Which biaxial strain in the (0001) plane puts the volume per atom of K2GeF6 (P-3m1) where I want it

Target for K2GeF6 (P-3m1): a volume per atom of 14.163 Å³, within 0.040 Å³. I change the biaxial strain in the (0001) plane and calculate each setting with PBEsol in VASP 6.6.1. My runs have to be done at one of -1.2, 0, +1.2 and +2.4 %.

At +2.4 % the result is 14.655 Å³. Result is too high. From physics, stretching a crystal usually gives it more volume. Next I ran +1.2 %, and it gave 14.402 Å³. A straight line through the last two runs reaches the target at about +0.1 %. The nearest setting available is 0 %, which gives 14.162 Å³. 0 % gives 14.162 Å³ and meets the target of 14.163 Å³. Total: three runs.

I list every run so far below, in the order in which it was made.

```
strain (%),volume per atom (Å³)
2.4,14.655
1.2,14.402
0,14.162
```